Calculations with PBEsol in GPAW were used to find the strain along [0001] under uniaxial stress at which the volume per atom of BaSi2 (CdI2 type) came to 24.75 Å³, to within 0.03 Å³. Runs were available for -2.4, -1.2, 0, +1.2 and +2.4 %, and only for these.

The run at −2.4 % came first and yielded 24.30 Å³. The value so far was too low. Because stretching a crystal usually gives it more volume, the next run used −1.2 %, which gave 24.44 Å³.

A straight line through the last two runs reached the target at about +1.5 %. The nearest available setting was +1.2 %, which gave 24.77 Å³. The search ended here, since the result was within the tolerance.